At which pressure does the minimum direct gap of Li2Te (antifluorite) reach 4.37 eV, give or take 0.04 eV? Calculations with r2SCAN in the unnamed code can answer that. Only 0, 2, 4 and 6 GPa are available as settings for the runs.

To begin with, a run at 0 GPa gives 3.83 eV. The opening run sat at one end of the range of settings, and its value was too low. With only one direction left to explore, we move to 2 GPa, which produces 4.11 eV. On a straight line through the last two points, the target sits at about 3.9 GPa. The closest setting available is 4 GPa, with a result of 4.35 eV. The run at 4 GPa, with 4.35 eV, meets the target, and the search ends after three runs.